LDA calculations in VASP 6.6.1 are used to find at which share of Ge replaced by Si the density of PdWGe (P-62m) equals 13.0 g/cm³, within 0.1 g/cm³. Calculations can be carried out only at the following settings: 0, 33.3, 66.7 and 100 %.

At 0 %, the first run gives 13.7 g/cm³. With the first run at the end of the available range and its result too high, all remaining candidates lie on one side. 33.3 % is tried next and gives 13.3 g/cm³. A straight line through the last two runs reaches the target at about 58 %. The nearest available setting is 66.7 %, which gives 13.0 g/cm³. Here the result falls within the tolerance, which concludes the search.